**Which of the crystals that contain magnesium meets a target elastic constant C11**

This search looks for an elastic constant C11 of 98 GPa, within 9 GPa, among 13 crystals that contain magnesium, calculating one candidate at a time with rigid-ion Morse in LAMMPS. For each candidate, the volume per atom from earlier calculations is as follows:

| candidate | structure | volume per atom (Å³) |
|---|---|---|
| MgO | zinc blende | 12.13 |
| Mg2Zn5O7 | R3m | 11.78 |
| Mg4GeSnO8 | P3m1 | 11.94 |
| MgZn2SiO5 | P4/nmm | 10.49 |
| Mg4ZrSnO8 | F-43m | 11.94 |
| MgZnGeSnO6 | R3 | 10.56 |
| MgO | P4_2/mnm | 12.61 |
| MgGeO3 | R-3 | 9.93 |
| Mg4ZnO5 | I4/mmm | 9.43 |
| Mg2ZrGeO6 | R3 | 10.88 |
| MgO | wurtzite | 12.06 |
| MgZn6O7 | R3m | 11.72 |
| Mg2Zn3O5 | I-4m2 | 11.84 |

The choice draws on earlier results for crystals that contain magnesium: there, a larger volume per atom usually comes with a lower elastic constant C11. The first candidate is MgZn6O7, with an elastic constant C11 of 219 GPa. Above the target. Next is MgO (P4_2/mnm), whose volume per atom is larger at 12.61 Å³, giving 100 GPa. With this result, the crystal sought is found after two runs.